## Matching a target minimum direct gap within a set of crystals of space group Pmm2 that contain phosphorus

Which of 9 crystals of space group Pmm2 that contain phosphorus has a minimum direct gap of 0.66 eV, to within 0.06 eV? To answer this, the minimum direct gap is calculated candidate by candidate with HSE06, using VASP 6.6.1. The geometries entering the calculations had been obtained earlier by relaxation with PBE.

The following table lists the mean atomic mass of each candidate, which is already known.

<table>
<tr><th>candidate</th><th>mean atomic mass (u)</th></tr>
<tr><td>GaIn3Sb3P</td><td>101.30</td></tr>
<tr><td>Al3GaAsP3</td><td>39.81</td></tr>
<tr><td>MgCdPCl</td><td>50.78</td></tr>
<tr><td>Al3InAsP3</td><td>45.45</td></tr>
<tr><td>Al4As3P</td><td>45.46</td></tr>
<tr><td>In2AsP</td><td>83.88</td></tr>
<tr><td>AlInSbP</td><td>73.63</td></tr>
<tr><td>Ga4As3P</td><td>66.83</td></tr>
<tr><td>CaCdPCl</td><td>54.73</td></tr>
</table>

Among crystals of space group Pmm2 that contain phosphorus, a higher mean atomic mass has in earlier results mostly gone together with a smaller minimum direct gap. The search uses this to decide which candidate to try. The search starts with Ga4As3P, whose minimum direct gap is calculated to be 1.36 eV. Since the result lies above the target, we turn to a crystal with a higher mean atomic mass, namely In2AsP at 83.88 u. It gives 0.64 eV. With this value inside the tolerance, the crystal sought has been found, and the search ends after two runs.